A density of states near the Fermi level of 1.52 states/eV per atom, within 0.02 states/eV per atom, is the target of this search among 12 films that contain hafnium. For each candidate, the density of states near the Fermi level is obtained from a separate PBEsol calculation in VASP.

The following table lists the mean nearest-neighbour distance of every candidate, as known from earlier calculations.

| candidate | crystal structure | film | mean nearest-neighbour distance (Å) |
|---|---|---|---|
| HfCoSi(110) | half-Heusler | 6.1 Å | 2.339 |
| HfNiSi2(100) | Pmn2_1 | 3.8 Å | 2.386 |
| HfTi2CN2(010) | Immm | 4.4 Å | 2.101 |
| Sc2Hf3Ni5Si5(110) | – | 10 Å, Sc at the surface | 2.392 |
| HfB2(11-20) | P6/mmm | 4.7 Å | 1.989 |
| ZrHfAl6(100) | I4mm | 6.0 Å | 2.815 |
| Zr5HfN6(010) | C2/m | 14.5 Å | 2.209 |
| HfTaN2(11-20) | P-6m2 | 9.0 Å | 2.126 |
| HfNbC2(110) | P4/mmm | 4.5 Å | 2.184 |
| ZrHfN2(11-20) | P-6m2 | 6.3 Å | 2.125 |
| ZrHfZn(110) | I4mm | 4.5 Å | 2.820 |
| HfNi(010) | Cmcm | 9.7 Å | 2.597 |

Earlier results for films that contain hafnium show that those with a larger mean nearest-neighbour distance mostly have a higher density of states near the Fermi level. This is used to guide the choice of candidates.

The first candidate is ZrHfN2(11-20), for which a density of states near the Fermi level of 0.58 states/eV per atom is obtained. A larger mean nearest-neighbour distance is sought in the next candidate because the last result lies below the target. This leads to ZrHfZn(110), with 2.820 Å, which gives 1.53 states/eV per atom. The target is thereby met within the tolerance, and this crystal is taken as the one looked for.